## Adjusting strain along [001] under uniaxial stress to reach a target minimum direct gap in Ba2ZrSnO6 (P4/mmm)

For Ba2ZrSnO6 (P4/mmm), the strain along [001] under uniaxial stress is varied until the minimum direct gap comes to 2.69 eV within 0.02 eV, with each run calculated by PBE in SIESTA. Relaxation of the structures had been done with PBEsol before this step. At present, the calculations can be carried out at -3, -2, -1 and 0 % only.

The first run, at 0 %, gives 2.46 eV.

Too low at the extreme setting means the remaining settings are all on one side. The next run uses -2 % and returns 2.68 eV. The search is complete after two runs, since the value meets the tolerance.